### Searching films that contain magnesium for a chosen minimum direct gap

We look for a crystal among 15 films that contain magnesium with a minimum direct gap of 2.64 eV. A deviation of up to 0.10 eV is accepted. Each candidate is calculated separately with CP2K at the LDA level. For each candidate, the mean nearest-neighbour distance is known from earlier calculations. The table lists these values.

\begin{tabular}{lrrr}
\hline
candidate & crystal structure & film & mean nearest-neighbour distance (Å) \\
\hline
Mg2ZnSnO4(110) & – & 8 Å, Sn at the surface & 2.09 \\
Mg2C(111) & antifluorite & 9.4 Å & 2.33 \\
MgSnN2(11-20) & R3m & 3.4 Å & 1.93 \\
MgZnGe3O8(100) & – & 10 Å, Zn at the surface & 1.87 \\
MgZnCdO3(001) & – & 9 Å, Cd at the surface & 2.09 \\
Mg2Zn5Cd3O10(11-20) & – & 8 Å, Mg at the surface & 1.95 \\
MgF2(001) & rutile & 6.2 Å & 1.90 \\
NaMgSb(001) & P4/nmm & 7.6 Å & 3.04 \\
MgSnO3(0001) & R-3 & 18.8 Å & 2.00 \\
Mg3Zn2O5(010) & Immm & 6.4 Å & 2.09 \\
MgGe3SnO8(100) & – & 10 Å, Sn at the surface & 1.89 \\
MgZnO2(110) & P4/mmm & 4.3 Å & 2.10 \\
CaMgZnO3(001) & – & 9 Å, Ca at the surface & 2.10 \\
MgO(110) & zinc blende & 9.6 Å & 1.93 \\
MgTe(10-10) & NiAs type & 7.2 Å & 2.91 \\
\hline
\end{tabular}

The choice is guided by earlier results for films that contain magnesium. They show that a larger mean nearest-neighbour distance mostly comes with a smaller minimum direct gap.

The search begins with MgSnO3(0001), which gives 3.07 eV.

Above target. The next choice is MgZnO2(110), with a larger mean nearest-neighbour distance of 2.10 Å. Its result is 2.69 eV.

This is the crystal the search was after. It took two runs to find it.